Searching crystals that contain boron for a chosen bulk modulus

Among 15 crystals that contain boron, we search for one whose bulk modulus equals 102.8 GPa to within 6.0 GPa. Each candidate is calculated in turn with PET-MAD-S 1.6 in UPET 0.3.1. The formation energy of every candidate is already known from earlier calculations and is collected below.

```
candidate           formation energy (eV/atom)
InB3Sb4 (P-43m)                         0.4438
InB2Sb3 (Imm2)                          0.2762
Li3AgB4C4 (P2/m)                       -0.2635
InBSb2 (P3m1)                           0.3433
AlBSbP (P3m1)                          -0.1521
Ga2InB2N5 (I-4m2)                      -0.3959
AlIn4BAs5P (Cm)                        -0.2361
GaInBSb3 (Imm2)                         0.1213
Al3B2Sb3As2 (R3m)                       0.0561
Zr3NbB8 (P6/mmm)                       -1.0085
InBSbP (P3m1)                           0.0330
In2B3N5 (C2)                           -0.4979
Al2GaB2P5 (R3m)                        -0.3278
YInB2N4 (P2/m)                         -1.0260
LaCd2Ru2B (P4/mmm)                     -0.1971
```

The choice of candidates is guided by earlier results for crystals that contain boron, in which a higher formation energy usually came with a lower bulk modulus. A first calculation on Ga2InB2N5 yields 231.3 GPa. Since the value is too high, we move to a crystal with a higher formation energy, namely InBSb2 at 0.3433 eV/atom. Its result is 53.8 GPa. Fitting a straight line to the last two results places the target at a formation energy of about 0.1392 eV/atom. Among those left, GaInBSb3 with 0.1213 eV/atom comes closest, and the calculation returns 57.8 GPa. This is too low, so a crystal with a lower formation energy is chosen next: AlIn4BAs5P, with a formation energy of -0.2361 eV/atom. It gives 65.4 GPa. Being below the target, this result leads us to Al2GaB2P5, which has a lower formation energy of -0.3278 eV/atom. The calculation returns 99.9 GPa. Since this result falls within the tolerance, this is the crystal that was sought, found after five runs.